### Strain along [110] under uniaxial stress and the phonon-limited hole mobility at 300 K across the stress of ScAl2N3 (I-4m2)

Target: a phonon-limited hole mobility at 300 K across the stress of 28.02 cm²/(V s) (within 0.50 cm²/(V s)) for ScAl2N3 (I-4m2). The strain along [110] under uniaxial stress is varied and each setting is calculated with PBEsol in Quantum ESPRESSO. For the mobility, the bands were fitted to HSE06 in VASP, and the electron–phonon couplings come from a GGA in Quantum ESPRESSO. Calculations are available only at -1.5, -1, -0.5 and 0 %.

The search begins at 0 % with a result of 22.70 cm²/(V s). A value below the target at the end of the range leaves only one direction open. The run with -1 % comes next and gives 28.16 cm²/(V s). With this run the target of 28.02 cm²/(V s) is reached within the tolerance, after two runs in all.